The task is to find the biaxial strain in the (010) plane that puts the density of TiNiPt2Si4 (Pm) at 8.70 g/cm³, with a tolerance of 0.01 g/cm³. We calculate with PBEsol, using CP2K. The available settings are 0, +0.8, +1.6 and +2.4 %. There are no runs at any other setting.

First run, at 0 %: 8.74 g/cm³.

The value so far is too high. Since stretching a crystal usually lowers its density, the next setting to try is +0.8 %, on the side that this points to. It gives 8.70 g/cm³.

This lies within the tolerance of the target, and the search is done.